# A target formation energy among crystals that contain scandium

The question: which of 9 crystals that contain scandium has a formation energy of −3.70 eV/atom, within 0.07 eV/atom? The formation energy is calculated with HSE06 in the unnamed plane-wave code, one candidate at a time.

For each candidate, the mean atomic mass is already known:

```json
[
  {"candidate": "Y3Sc2AlN6", "structure": "C2/m", "mean atomic mass (u)": 39.0},
  {"candidate": "ScCuSe2", "structure": "I-42d", "mean atomic mass (u)": 66.6},
  {"candidate": "Sc2O3", "structure": "C2/m", "mean atomic mass (u)": 27.6},
  {"candidate": "ScAlCu2SeS3", "structure": "P1", "mean atomic mass (u)": 46.8},
  {"candidate": "Ba2Sc3GaO8", "structure": "P3", "mean atomic mass (u)": 43.4},
  {"candidate": "ScInSe2", "structure": "R3m", "mean atomic mass (u)": 79.4},
  {"candidate": "Y3Sc2InN6", "structure": "C2/m", "mean atomic mass (u)": 46.3},
  {"candidate": "ScGaO3", "structure": "Pmn2_1", "mean atomic mass (u)": 32.5},
  {"candidate": "Y3Sc2GaN6", "structure": "C2/m", "mean atomic mass (u)": 42.5}
]
```

The trend holds within crystals that contain scandium. Earlier results link a higher mean atomic mass to a higher formation energy in most cases. So the mean atomic mass guides the choice.

We calculate ScAlCu2SeS3 first. Its formation energy is −1.13 eV/atom. Above the target, so we move to a lower mean atomic mass. Sc2O3 (27.6 u) yields −3.68 eV/atom. This is the crystal we were looking for. Its result matches the target, −3.70 eV/atom.